At which biaxial strain in the (001) plane does the density of HfO2 (I4_1/amd) reach 8.465 g/cm³, within 0.006 g/cm³? I answer this with r2SCAN calculations in VASP. Runs are possible at -1, -0.5, 0, +0.5 and +1 %, and at no settings outside this list.

The run at 0 % comes first and gives 8.431 g/cm³. So far the result has been too low. Stretching a crystal usually lowers its density, which is why I chose −1 % for the next run. The result was 8.494 g/cm³. Drawing a straight line through the last two points, I expect the target at about −0.54 %. The run at −0.5 %, the nearest setting, gives 8.465 g/cm³. This result is close enough to the target of 8.465 g/cm³, and I end the search after three runs.